Target band gap: a search among crystals that contain tin

Candidates: 10 crystals that contain tin. Wanted: a band gap of 0.49 eV, tolerance 0.10 eV. The band gap is computed candidate by candidate with r2SCAN in VASP 6.6.1. The crystal structures were relaxed beforehand with PBEsol.

The table lists the mean atomic mass of all candidates, known beforehand.

| candidate | mean atomic mass (u) |
|---|---|
| Ca2TiSnO6 (Pmm2) | 34 |
| Co3Sn2 (R-3m) | 83 |
| Mn2SnS4 (Cmmm) | 51 |
| Ag5AuSn2 (Amm2) | 122 |
| SrZrTiSnO6 (F-43m) | 44 |
| Ba2Sn3 (Immm) | 126 |
| SnS (Cmcm) | 75 |
| SiSn6O8 (P6_3mc) | 58 |
| Si3Sn (Pm) | 51 |
| SnPb3 (P6_3/mmc) | 185 |

Known trend for crystals that contain tin: as mean atomic mass rises, band gap mostly falls. The choice of candidates follows this.

1. Starting candidate: Co3Sn2, with 0.00 eV.
2. That is too low. Next comes a crystal with a lower mean atomic mass: SiSn6O8, at 58 u. It gives 1.96 eV.
3. A straight line through the last two results puts the target at a mean atomic mass of about 77 u. SnS comes nearest among those left, at 75 u. It gives 0.16 eV.

Search closed with no hit. Lower bound on mean atomic mass: 58 u. Upper bound: 75 u. Both come from the results so far and the rule behind the search. The untried candidates all lie outside these bounds. Nearest result: SnS, 0.16 eV.